Using UPET 0.3.1 with PET-MAD-S 1.6, we looked for the pressure at which Ta4PtSnC4 (P3m1) attains a density of 11.492 g/cm³, accepting results within 0.020 g/cm³. Runs are available at 0, 1.5, 3 and 4.5 GPa and at no other settings.

Our first calculation was done at 0 GPa. It yields 11.404 g/cm³.

The value so far is too low. Since pressure raises the density, the next run moved to 1.5 GPa, which gave 11.505 g/cm³.

That result lies within the tolerance, and no further runs were needed. The search took two runs in total.